Adjusting pressure to reach a set volume per atom for NaCNO (R3m)

This section looks for the pressure at which the volume per atom of NaCNO (R3m) is 11.67 Å³, within 0.10 Å³. All runs use r2SCAN in VASP 6.6.1. The accessible settings are limited to 0, 2.5, 5 and 7.5 GPa, and no intermediate values can be run.

A first run at 0 GPa yields 13.79 Å³. At this stage the value is too high. Given that pressure lowers the volume per atom, 2.5 GPa is the setting to try next, and it gives 12.80 Å³. Next, a linear estimate through the last two runs gives about 5.4 GPa, so the run is made at 5 GPa, the nearest available. It gives 12.12 Å³. Using a straight line through the last two runs, the estimate is about 6.7 GPa. The nearest setting, 7.5 GPa, yields 11.61 Å³. This is within the tolerance of the target, and the search ends.

Listed in the following table are all runs, in the order they were made.

| pressure (GPa) | volume per atom (Å³) |
|---|---|
| 0 | 13.79 |
| 2.5 | 12.80 |
| 5 | 12.12 |
| 7.5 | 11.61 |